At which share of I replaced by H does the effective hole mass of NaI (rock salt) reach 1.411 mₑ, within 0.030 mₑ? This is answered by calculations with PBEsol in VASP 6.6.1. The setting can take only the values 0, 50, 75 and 100 %, and each run uses one of these.

The search starts at 50 %. The result there is 1.176 mₑ. This is too low. One run does not show which direction to take, so a second run is made at 75 %, giving 1.290 mₑ.

Since the last step did not go far enough, the search proceeds to 100 %, where the result is 1.409 mₑ. This is within the tolerance, so the search ends.